# Screening crystals that contain selenium for a prescribed band gap

Among 10 crystals that contain selenium, we seek one with a band gap of 1.246 eV within 0.070 eV. The band gap is calculated for one candidate at a time with PBE+D3(BJ) in SIESTA 5.4.2. The candidates and their known mean atomic mass are listed as follows.

| candidate | mean atomic mass (u) |
|---|---|
| In2SeS (P3m1) | 85 |
| ZnSe (wurtzite) | 72 |
| AlInSeS (Pm) | 63 |
| Na2SeO4 (Fddd) | 27 |
| BiSbSe2I2 (P2_1/m) | 124 |
| Ga2TeSe (R3m) | 87 |
| Ga8Te4Se3S (P3m1) | 84 |
| SnSeS (Cm) | 77 |
| Mg7PbTe2Se6 (Amm2) | 69 |
| MgZn3Sn2Se3S3 (P31m) | 66 |

The choice of the next candidate is informed by earlier results for crystals that contain selenium, in which the band gap tends to be smaller where the mean atomic mass is higher.

For the first candidate, Ga2TeSe, the calculation yields 0.276 eV. With the result too low, AlInSeS is selected for its lower mean atomic mass (63 u). Its calculated value is 1.201 eV. With this result, the desired crystal has been found after two runs in total.